## Search for a specified defect formation energy among point defects in crystals that contain niobium

The task is to identify which of 9 point defects in crystals that contain niobium has a defect formation energy of 3.26 eV, within 0.20 eV. The defect formation energy is calculated for one candidate at a time with PBEsol in VASP 6.6.1. The candidates and their maximum shift of a host atom, as obtained in earlier calculations, are listed in the table below.

| candidate | crystal structure | defect | max. shift of a host atom (Å) |
|---|---|---|---|
| Ta3NbO10 | Amm2 | Ta vacancy (site 3 of 3), cell of 27 atoms | 0.63 |
| KNbO3 | Amm2 | O vacancy (5-fold site), cell of 29 atoms | 0.15 |
| TaNbO5 | Pm | O vacancy (site 5 of 5), cell of 27 atoms | 0.35 |
| TiTa2NbC4 | P2/m | Ti vacancy, cell of 31 atoms | 0.10 |
| TiNbC2 | R-3m | C vacancy, cell of 27 atoms | 0.10 |
| Hf5NbAl2C4 | P3m1 | Al vacancy (next to 6 Al, 3 Hf and 3 Nb), cell of 35 atoms | 0.07 |
| Ti3NbC2 | Imm2 | Ti vacancy (site 1 of 3), cell of 23 atoms | 0.09 |
| TaNb2N3 | R32 | Ta-on-Nb antisite, −1% biaxial strain in the (0001) plane, cell of 24 atoms | 0.01 |
| TaNbVC3 | P3m1 | V vacancy, cell of 23 atoms | 0.10 |

Among point defects in crystals that contain niobium, a larger maximum shift of a host atom has in earlier results mostly gone with a higher defect formation energy. The choice of candidates is guided accordingly.

The initial candidate is the Ti vacancy in TiTa2NbC4, which gives 5.95 eV. Since the result exceeds the target, the next candidate should have a smaller maximum shift of a host atom. This is the Ta-on-Nb antisite in TaNb2N3 (0.01 Å), which gives 0.03 eV. A straight line through the last two results puts the target at a maximum shift of a host atom of about 0.06 Å. Of the remaining candidates, the Al vacancy in Hf5NbAl2C4 comes nearest (0.07 Å), and it gives 3.18 eV. This crystal matches the target of 3.26 eV within the tolerance. The search ends after three runs.